**Matching a wanted minimum direct gap within crystals that contain sulfur**

We seek a crystal among 14 crystals that contain sulfur with a minimum direct gap of 4.241 eV, within 0.100 eV. The minimum direct gap is computed for one candidate at a time. The calculations use HSE06 in VASP. The geometry of each crystal was first relaxed with PBEsol. Below, each candidate appears with its known mean atomic mass.

```
candidate     structure  mean atomic mass (u)
Pb2SeS            P-4m2                 131.4
Zn3Be3Se5S         P3m1                  54.2
ZnCd3Se2S2         P3m1                  78.1
Mg2Zn3SeS4          R3m                  45.2
HfS2              Fd-3m                  80.9
Ba2YGaS5         Cmc2_1                  66.0
Mg3HgSe2S2         P3m1                  61.9
Nb2S5              C2/m                  49.4
Zn2Pb2Te2SeS       P3m1                 113.9
Cd3Hg2S5          I-4m2                  89.9
ZnCd2SeS2         I-4m2                  72.2
MgSO4               I-4                  20.1
SnPb2Te2S         P-3m1                 136.7
CaS           rock salt                  36.1
```

Earlier results for crystals that contain sulfur show a pattern. Those with a higher mean atomic mass mostly have a smaller minimum direct gap. This guides the choice. The search begins with Cd3Hg2S5. It gives 1.369 eV. The value falls short of the target. We pick a lower mean atomic mass. CaS has 36.1 u and yields 4.294 eV. This crystal meets the target of 4.241 eV. The search stops here.